I search for the pressure at which the lattice parameter a of Ta4VC5 (C2/m) comes to 10.346 Å, accepting a deviation of 0.004 Å. Each run is a MACE-MPA-0 calculation in MACE. For the calculations, I am limited to 0, 3, 6 and 9 GPa.

I start at 9 GPa, which gives 10.290 Å.

The result is too low. I know that pressure usually shortens the lattice parameters, so the next setting is 3 GPa. It gives 10.346 Å.

This is within the tolerance, so the search ends here after two runs.